For 12 films that contain titanium, the ionisation energy is computed candidate by candidate with PBE in CP2K until one reaches 7.269 eV within 0.100 eV.

The mean nearest-neighbour distance of the candidates, known from previous calculations, is listed below.

| candidate | crystal structure | film | mean nearest-neighbour distance (Å) |
|---|---|---|---|
| CaTiTeO2(11-20) | P3m1 | 3.7 Å | 2.079 |
| TiSnS4(110) | Imma | 7.6 Å | 2.412 |
| TiGeO4(010) | Cmmm | 9.6 Å | 1.906 |
| LaTi2TaO8(100) | I-4m2 | 7.1 Å | 1.871 |
| SrTiO3(100) | I4/mcm | 11.0 Å | 2.005 |
| TiO2(010) | Pbcn | 8.4 Å | 1.847 |
| HfTiO4(010) | P2_1/m | 3.6 Å | 1.871 |
| TiGe2O6(001) | C2 | 17.6 Å | 1.770 |
| CaTi2O5(010) | Pmmn | 17.6 Å | 1.892 |
| ZrHfTi2O8(100) | Imm2 | 10.1 Å | 1.921 |
| TiWO4(001) | P2/c | 9.8 Å | 1.899 |
| ZrTiO4(001) | P2/c | 10.2 Å | 1.933 |

The selection is guided by earlier results for films that contain titanium: in these, the ionisation energy mostly falls as the mean nearest-neighbour distance rises.

1. The first calculation, for TiGeO4(010), yields 7.622 eV.
2. This is above the target, so the next candidate has a larger mean nearest-neighbour distance: ZrTiO4(001), with a mean nearest-neighbour distance of 1.933 Å. It gives 6.182 eV.
3. The last value lies below the target. Moving to a smaller mean nearest-neighbour distance, ZrHfTi2O8(100) (1.921 Å) is calculated, and 7.176 eV is obtained.

The crystal therefore matches the target of 7.269 eV within tolerance, after three runs.